The task is to pick out, among 12 crystals that contain molybdenum, one with a transverse speed of sound of 4.67 km/s, within 0.08 km/s. Each candidate is calculated in turn with PBEsol in the unnamed plane-wave code.

Each candidate comes with a known mean atomic mass, collected in the table below.

| candidate | structure | mean atomic mass (u) |
|---|---|---|
| WMo3 | P4/mmm | 117.9 |
| Ti3Mo3Si4 | Amm2 | 54.4 |
| MoPb2 | P6_222 | 170.1 |
| Pd8Mo | I4/mmm | 105.3 |
| Ta2WMoP4 | Pmm2 | 95.7 |
| TiNbMo2 | F-43m | 83.2 |
| CuRuMo2 | P4mm | 89.1 |
| CoCu2Mo | P4mm | 70.5 |
| Ti2MoN3 | I4/mmm | 39.0 |
| TiNbMoC2 | R3m | 52.1 |
| Rh3Mo | Cu3Au type | 101.2 |
| IrMo7 | Pm-3 | 108.0 |

Past results for crystals that contain molybdenum suggest that a higher mean atomic mass mostly comes with a lower transverse speed of sound. The search leans on that tendency when picking candidates. First in line is MoPb2, with a calculated transverse speed of sound of 1.88 km/s. Since the value is below the target, the search moves to a crystal with a lower mean atomic mass, namely Ti3Mo3Si4 (54.4 u), which gives 4.33 km/s. Being too low, the result points towards a lower mean atomic mass, so Ti2MoN3 is tried next. Its mean atomic mass is 39.0 u, and it yields 4.66 km/s. That is within the tolerance, so this crystal is the one the search was looking for, found after three runs.